## Screening of cadmium-doped crystals for a specified change in volume per atom

Using r2SCAN in the unnamed code, we calculated the change in volume per atom for one candidate at a time in order to find which of 10 cadmium-doped crystals reaches 0.455 % within 0.090 %.

Prior calculations have established the distance to the site's neighbours of all the candidates, and we summarise them as follows.

```
candidate,crystal structure,defect,mean distance to neighbours (Å)
Mg4Ag3Au,Im-3m,"Cd-doped, cell of 32 atoms",2.89
Zn2Al7,P-31m,"Cd-doped, cell of 27 atoms",2.87
Ga4SbAs2N,Pmm2,"Cd-doped, cell of 32 atoms",2.44
Ag,fcc,"Cd-doped, cell of 27 atoms",2.92
MgMnCr4Se8,F-43m,"Cd-doped, cell of 28 atoms",2.75
Ba2TaAlO6,Fm-3m,"Cd-doped, cell of 40 atoms",2.13
GaIn3Te4,P-1,"Cd-doped, cell of 32 atoms",3.06
AlGa4InP6,R3,"Cd-doped, cell of 24 atoms",2.52
PtSi,Pnma,"Cd-doped, cell of 32 atoms",2.76
BaIn9Ir2,P6/mmm,"Cd-doped, cell of 24 atoms",3.15
```

In previous work on cadmium-doped crystals, crystals with a larger distance to the site's neighbours were found for the most part to have a smaller change in volume per atom. This observation informed the order in which candidates were examined.

Cd-doped Ba2TaAlO6 was calculated first, with a change in volume per atom of 3.936 %. To lower the value, a candidate with a larger distance to the site's neighbours was selected. Cd-doped Ag, with 2.92 Å, gave 0.488 %. This crystal thus satisfies the target of 0.455 % and concludes the search.